We look for the biaxial strain in the (10-10) plane that brings the density of TiS (NiAs type) to 4.500 g/cm³. A deviation of 0.005 g/cm³ is allowed. The method is r2SCAN, in VASP. We can run the calculation at -2.4, -1.6, -0.8 and 0 % only.

We begin at −1.6 % and get 4.538 g/cm³.

So far the value is too high. Since stretching a crystal usually lowers its density, we move to −0.8 %. The result is 4.501 g/cm³.

This is within the tolerance. The search ends.